For Cs2RbF3 (I4/mmm), the minimum direct gap depends on the biaxial strain in the (110) plane. The aim is a minimum direct gap of 5.43 eV, within 0.01 eV. We calculate it with PBE in the unnamed plane-wave code. The choice of setting is limited. A run can be made at -1.2, 0, +1.2 and +2.4 % only.

The search starts at 0 %, which gives 5.40 eV.

This is too low. One run does not show which way to go. A second run is therefore made at -1.2 %. It gives 5.43 eV.

This is within the tolerance. No further run is needed.